# Which pressure gives Mg2SiO4 (spinel) the wanted volume per atom

For Mg2SiO4 (spinel), we look for the pressure at which the volume per atom equals 9.01 Å³ to within 0.02 Å³. Each run uses PET-MAD-S 1.6 in UPET. We can run the calculation at 0, 2.5, 5 and 7.5 GPa, but not at any other setting.

At 0 GPa, the first result is 9.35 Å³. The value so far is too high. Since pressure lowers the volume per atom, the next run moves to 2.5 GPa. It gives 9.23 Å³. A straight line through the last two runs reaches the target at about 7.1 GPa. The nearest available setting is 7.5 GPa, which gives 9.00 Å³. This is within the tolerance, so the search stops here.

Every run described above appears in the following table, in order of execution.

```
pressure (GPa)  volume per atom (Å³)
0                               9.35
2.5                             9.23
7.5                             9.00
```